### Reaching a target maximum zone-centre phonon frequency without LO shift in AlIn2Sb3 (I-4m2) by varying the biaxial strain in the (001) plane

The aim is to find the biaxial strain in the (001) plane at which the maximum zone-centre phonon frequency without LO shift of AlIn2Sb3 (I-4m2) reaches 289.14 cm⁻¹, within 0.50 cm⁻¹. Calculations with PET-OMat-S in UPET are used to answer this. Runs can be performed at -0.5, 0, +0.5 and +1 %, and at no settings in between.

Starting from 0 %, the first result is 292.87 cm⁻¹. The result exceeds the target, and one run is not enough to tell which way to go. At +1 %, the second run yields 287.46 cm⁻¹. According to a straight line through the previous two runs, the target lies at about +0.69 %. At +0.5 %, the setting closest to this, the calculation gives 290.17 cm⁻¹. Both neighbouring settings, +0.5 % and +1 %, miss the tolerance, although the target of 289.14 cm⁻¹ lies between their results. The search therefore reports +0.5 % as the closest, with 290.17 cm⁻¹. Interpolating linearly between the two results gives an estimate of about +0.69 %.